# Finding the biaxial strain in the (0001) plane at which LiI (wurtzite) reaches a target birefringence

The aim is the biaxial strain in the (0001) plane at which LiI (wurtzite) has a birefringence of 0.0025, to within 0.0006. Calculations use PBE+D3 in VASP. Geometries come from a prior relaxation with PBEsol. The choice is limited to -2.25, -1.5, -0.75 and 0 %, since calculations are possible at these settings and at no others.

A first run at 0 % yields 0.0139. The search began at the limit of the available settings, and the result there was too high. With only one direction left open, the next run took -0.75 % and returned 0.0083. The last two runs, joined by a straight line, point to about -1.53 %. At -1.5 %, the nearest available setting, the result is 0.0055. Drawing a straight line through the last two results puts the target near -2.30 %. The run at -2.25 %, the nearest setting, gives 0.0028. Since the result is within the tolerance, the search ends.